Screening of crystals of space group P-6m2 for a target transverse speed of sound

Calculations with PET-OMAD-S in UPET are used to find, among 11 crystals of space group P-6m2, a crystal whose transverse speed of sound equals 2.521 km/s to within 0.100 km/s. Only one candidate is calculated at a time. For each candidate, the mean nearest-neighbour distance has been obtained in earlier calculations. These values are collected in the table below.

```
candidate   mean nearest-neighbour distance (Å)
ZrTiGe2                                    2.62
ZrTiC2                                     1.99
Sc7GaN8                                    2.12
VWN2                                       2.11
Nb4Se3S                                    2.54
BaAlGa                                     2.91
InCuPd2                                    2.62
Cu3AuSn4                                   2.60
BaPdAs                                     2.81
Cd3Sn3B2C2                                 2.30
ZrTiSi2                                    2.53
```

The choice of the next candidate was guided by earlier results for crystals of space group P-6m2, according to which the transverse speed of sound mostly falls as the mean nearest-neighbour distance rises. The calculation for Cu3AuSn4, chosen as the first candidate, gives 1.888 km/s. Since the value is too low, the search moves to a smaller mean nearest-neighbour distance. For ZrTiSi2, with 2.53 Å, 3.765 km/s is obtained. As the value exceeds the target, a candidate with a larger mean nearest-neighbour distance is chosen, namely Nb4Se3S (2.54 Å), which yields 2.916 km/s. A mean nearest-neighbour distance between 2.54 Å and 2.60 Å is indicated by the search rule together with the results obtained so far. Since no untried candidate has a mean nearest-neighbour distance within these bounds, no further calculations were carried out. The closest result, 2.916 km/s, was obtained for Nb4Se3S.